### The biaxial strain in the (100) plane at which MgTiCu2O4 (C2/m) reaches a target band gap

The aim is to find the biaxial strain in the (100) plane that brings the band gap of MgTiCu2O4 (C2/m) to 0.979 eV within 0.005 eV. We calculate this with PBE in VASP 6.6.1. We compute this quantity only at 0, +1, +2 and +3 %.

The first run, at +3 %, gives 1.009 eV.

Because the first run sits at an extreme setting and its value exceeds the target, every remaining candidate lies on one side. The next run uses +1 % and yields 0.944 eV.

Drawing a straight line through the two latest results places the target at about +2.1 %. At the nearest setting, +2 %, we find 0.977 eV.

The result meets the tolerance, and no further runs are needed.